The question is which of 13 crystals that contain zinc has a transverse speed of sound of 2.60 km/s, within 0.08 km/s. I answer it by calculating the candidates one after another with PET-OMat-S in UPET 0.3.1. Here are the known values of the mean nearest-neighbour distance for the candidates, taken from earlier calculations.

| candidate | structure | mean nearest-neighbour distance (Å) |
|---|---|---|
| Zn2AlAgS4 | I-42m | 2.33 |
| MgMnZnN3 | Cc | 1.86 |
| ZnAlSbSe | R3m | 2.54 |
| MgZn2Cd2S5 | R3m | 2.42 |
| ZnGeN2 | I-42d | 1.93 |
| Zn4TeSe3 | P-43m | 2.52 |
| ZnAl3Pt12 | P4/mmm | 2.75 |
| ZnCd7Te8 | P3m1 | 2.83 |
| Zn2InCuS4 | I-42m | 2.35 |
| ZnCd2Hg2Te5 | Imm2 | 2.82 |
| ZnFe2HgSb4 | P-3m1 | 2.63 |
| Zn3Ag3Sn2 | Pmm2 | 2.83 |
| Mg3ZnCd2Te6 | Cm | 2.77 |

Earlier results for crystals that contain zinc indicate that the transverse speed of sound tends to be lower when the mean nearest-neighbour distance is larger, so I chose candidates with this in mind.

The first candidate is ZnFe2HgSb4, with a transverse speed of sound of 1.91 km/s. The value is below the target. I therefore chose Zn2InCuS4, with its smaller mean nearest-neighbour distance of 2.35 Å, and got 2.63 km/s. This is the crystal I was looking for, so the search ends after two runs.